We wish to identify which of 10 single layers comes within 0.04 eV of an ionisation energy of 5.43 eV. Each candidate is calculated separately in VASP with PBE. These calculations start from crystal structures that had been relaxed with PBEsol.

The table below lists the band gap of each candidate, as known from earlier calculations.

| candidate | band gap (eV) |
|---|---|
| HfS2 | 1.2 |
| W2MoS6 | 1.9 |
| GeSnSb4Te2Se6 | 0.4 |
| PtSnSe4 | 0.8 |
| SbBrO | 1.7 |
| NaAgBi2Cl8 | 1.7 |
| ZnTeO4 | 2.1 |
| ZrHfSe3S | 0.4 |
| TiSeS | 0.5 |
| GaInS2 | 2.1 |

To choose among the candidates, we can draw on earlier results for single layers. In these, crystals with a larger band gap mostly have a higher ionisation energy.

The first candidate is SbBrO, with a calculated ionisation energy of 6.36 eV. The result lies above the target. We therefore turn to PtSnSe4, which has a smaller band gap of 0.8 eV, and obtain 5.42 eV. Since the value lies within the tolerance, this is the crystal we set out to find. In total the search required two runs.